## Which thickness of a film with (110) faces gives ZrN (rock salt) the mean nearest-neighbour distance I wanted

To find the thickness of a film with (110) faces that brings the mean nearest-neighbour distance of ZrN (rock salt) to 2.216 Å (within 0.002 Å), I ran a series of MACE-MPA-0 calculations in MACE 0.3.16. Runs are only possible at 6.5, 8.1, 9.7 and 11.4 Å, so I'll stick to those.

First I tried 9.7 Å. That gives 2.226 Å. The value is above the target, and with a single point I can't tell the direction, so I tried 6.5 Å next, which gives 2.191 Å. The target lies between the results at 6.5 Å and 9.7 Å, so I tried 8.1 Å, which is in between. It gives 2.216 Å. Since this is within the tolerance, I ended the search here.